The question is at which biaxial strain in its plane the electron affinity of NbReS4 (single layer) reaches 4.82 eV, within 0.02 eV, and PBEsol calculations in PySCF are used to find it. The geometries used here come from an earlier relaxation with PBE. The choice is restricted to 0, +0.8, +1.6 and +2.4 %, since those are the only settings at which runs can be made.

The search begins at 0 %, which gives 4.59 eV. The first run used the setting at the very end of the range, and its result was too low, so the search continued with the settings on the only side left, beginning with +1.6 %. It gave 4.82 eV. That meets the target: at +1.6 % the value is 4.82 eV, after two runs in total.